Finding the number of layers that gives WTe2 (P6_3/mmc) a chosen band gap

The question here is at which number of layers the band gap of WTe2 (P6_3/mmc) reaches 1.105 eV, within 0.006 eV. I answered it with r2SCAN+rVV10 calculations in the unnamed code. Results can be computed for 1, 2, 3 and 4 layers, but not for any other setting.

At 2 layers, the first run gives 1.131 eV.

This value is too high. One run does not show which way to go. So a second run is made at 4 layers. It gives 1.058 eV.

The results at 2 layers and 4 layers are on opposite sides of the target. I therefore chose 3 layers, which lies between them. The result is 1.107 eV.

This value is close enough to 1.105 eV. No further runs are needed.